For TaNbN2 (Imm2), the volume per atom depends on biaxial strain in the (001) plane. The aim is a value of 10.411 Å³, within 0.020 Å³. The calculations are done with PET-OMAD-S+D3(BJ) in UPET. The settings at which a calculation may be performed are restricted to -3, -2, -1 and 0 %.

The first run is at -1 %. It gives 10.270 Å³. So far the result was too low. It is known that stretching a crystal usually gives it more volume. That pointed to 0 % as the next setting. The run gave 10.425 Å³. The value is close enough to the target. No further runs are needed.